To find an electron affinity of 3.789 eV within 0.100 eV among 9 sheets that contain thallium, the candidates are calculated one by one with rev-vdW-DF2 in Quantum ESPRESSO 7.5.

The table below lists the band gap of every candidate, taken from earlier calculations.

| candidate | form | band gap (eV) |
|---|---|---|
| AlTlBr4 | single layer | 2.671 |
| TlGeF3 | 2 layers | 3.489 |
| Al2InTlBr8 | 2 layers | 2.308 |
| Tl2O | 3 layers | 0.845 |
| TlAuI4 | single layer | 0.697 |
| Tl4O3 | 2 layers | 0.953 |
| TlI | 4 layers | 2.087 |
| Ti2Tl2AsPSe10 | 2 layers | 0.837 |
| TlF | single layer | 3.605 |

Within sheets that contain thallium, earlier results link a larger band gap to a smaller value of electron affinity in most cases. The candidates are chosen accordingly. The calculation for TlGeF3, taken first, yields 2.610 eV. This result is too low, so the next candidate has a smaller band gap: Al2InTlBr8, with 2.308 eV. It gives 4.072 eV. From a linear estimate, the target corresponds to a band gap of about 2.537 eV. The search continues with AlTlBr4, whose band gap of 2.671 eV is nearest, and obtains 3.830 eV. This is the crystal that was looked for, and the search ends.